## Biaxial strain in the (0001) plane and the minimum direct gap of Ga2AsP (P3m1)

At which biaxial strain in the (0001) plane does the minimum direct gap of Ga2AsP (P3m1) reach 0.50 eV, within 0.03 eV? Calculations with PBEsol in Quantum ESPRESSO 7.5 answer this. The available settings are 0, +1.5, +3 and +4.5 %. No others can be used.

At 0 %, the first run yields 0.94 eV. The search started from an extreme setting. That run gave a value that was too high. All remaining settings therefore lie on one side. The next choice was +3 %, which gave 0.50 eV. The result lies within the tolerance. No further runs are needed.